# Selection of a crystal by density from crystals of space group Pm

Among 9 crystals of space group Pm, one with a density of 10.456 g/cm³, within 0.200 g/cm³, is sought. The density is calculated for one candidate after another with PBEsol in VASP.

For every candidate, the mean atomic mass is already available, as listed below.

```
candidate    mean atomic mass (u)
ZrHf2PdSi4                   83.4
ZnCd2HgSe4                  100.8
TaNbW2S8                     74.8
TiSi2SnO8                    29.2
TiPtIr2Si4                   92.5
FeNiBP                       39.1
AlGa2InSb3P                  84.7
CoPd3Pt2Si3                  94.7
InAg7AuBi                   127.6
```

The choice is guided by earlier results for crystals of space group Pm, in which those with a higher mean atomic mass mostly have a higher density. For TiSi2SnO8, taken first, the density is found to be 5.098 g/cm³. The result falls short of the target, and a candidate with a higher mean atomic mass is therefore chosen, namely TiPtIr2Si4 (92.5 u). It yields 10.396 g/cm³. The target is met by this crystal, so no further candidates are examined.